# Picking out one of the crystals that contain zinc by its formation energy

The task is to pick, from 12 crystals that contain zinc, one with a formation energy of -0.815 eV/atom, allowing 0.060 eV/atom either way. The formation energy of each candidate is calculated with PBE+D3(BJ) in VASP 6.6.1, one at a time. We begin with what earlier calculations tell us: the volume per atom of every candidate, shown in the table below.

| candidate | structure | volume per atom (Å³) |
|---|---|---|
| ZnHgPI | P3m1 | 27.28 |
| CaZnCl4 | P2/m | 24.32 |
| Zn2BiBr | P3m1 | 30.52 |
| HgZnTe2 | P3m1 | 31.56 |
| Zn2PF | P-6m2 | 16.73 |
| Zn2AsI | P3m1 | 27.07 |
| ZnHgI4 | P-4m2 | 37.79 |
| Zn4Te2SeS | P3m1 | 24.59 |
| Zn2TeS | P3m1 | 23.72 |
| TiZnCl2O2 | Pmm2 | 16.69 |
| Zn3Te2Se | P3m1 | 26.33 |
| ZnCdP2O6 | R3 | 14.96 |

A useful guide here comes from earlier results for crystals that contain zinc. In these, a larger volume per atom is mostly found together with a higher formation energy, and we chose candidates accordingly.

Our first choice is Zn2TeS, with a calculated formation energy of -0.543 eV/atom. Since we are above the target, we look for a smaller volume per atom. For TiZnCl2O2 it is 16.69 Å³, and the result is -1.999 eV/atom. That lies below the target, so we move to Zn2PF, which has a larger volume per atom of 16.73 Å³. The calculation gives -0.830 eV/atom. This crystal fulfils the target of -0.815 eV/atom. It is the one we were looking for, found after three runs.